At which thickness of a film with (111) faces does the mean nearest-neighbour distance of NiCu2 (fluorite) hit 2.3259 Å, within 0.0002 Å? We find out by running PET-OMat-S calculations in UPET. We can run the calculations at 6.3, 9.5, 12.7 and 15.9 Å and at no other settings.

First up is 12.7 Å, giving 2.3326 Å. Since the result is too high and a single run gives no direction, we add a run at 9.5 Å, which gives 2.3265 Å. The step helped but did not reach the target, so the next run goes further, to 6.3 Å. It comes out at 2.3259 Å. Good enough: it is inside the tolerance band around 2.3259 Å, so no further runs are needed.

To keep things easy to follow, all runs so far are collected below in the order they were done.

```
thickness (Å)  mean nearest-neighbour distance (Å)
12.7                                        2.3326
9.5                                         2.3265
6.3                                         2.3259
```